At which share of Sb replaced by P does the lattice parameter c of Ga3Sb2As (Cmc2_1) reach 6.412 Å, within 0.020 Å? We answer this with MACE-MPA-0+D3(BJ) calculations in MACE 0.3.16. The setting must come from the list 0, 25, 50, 75 and 100 %, as these are the only values at which a run is possible.

At 75 %, the starting point, the calculation yields 6.555 Å.

Too high a value and only one run leave the direction open. A second calculation at 100 % returns 6.425 Å.

This lies within the tolerance, and the search ends after two runs.